We want the pressure that brings the density of Cs2MnAuCl6 (P-3m1) to 3.99 g/cm³, to within 0.06 g/cm³. Calculations with PBE in Quantum ESPRESSO are used to find it. The workflow can run calculations only at 0, 2, 4, 6 and 8 GPa.

The first run, at 8 GPa, gives 5.26 g/cm³. So far the result is too high, and pressure raises the density. The search therefore moves to 6 GPa, on the side that corrects this, and obtains 5.06 g/cm³.

The last step went the right way but not far enough, so the next run is at 4 GPa, further on. It gives 4.81 g/cm³. The result moved toward the target without reaching it, so the next run goes further, to 0 GPa, and gives 4.01 g/cm³. That is close enough to 3.99 g/cm³ to fall within the tolerance, and the search stops after four runs.